The runs below seek the biaxial strain in the (001) plane at which RbH (rock salt) has a volume per atom of 24.911 Å³, within 0.060 Å³. All of them were carried out with PBEsol in GPAW. The settings available for runs are -3, -2, -1 and 0 %, and each run uses exactly one of them.

The search begins at 0 %, where the result is 25.758 Å³. The value so far was too high, and since stretching a crystal usually gives it more volume, the search moved to -2 %, which gave 24.893 Å³. That result lies close enough to the target of 24.911 Å³, and no further runs were needed. An interpolation between the runs places the setting for exactly 24.911 Å³ at about -1.96 %.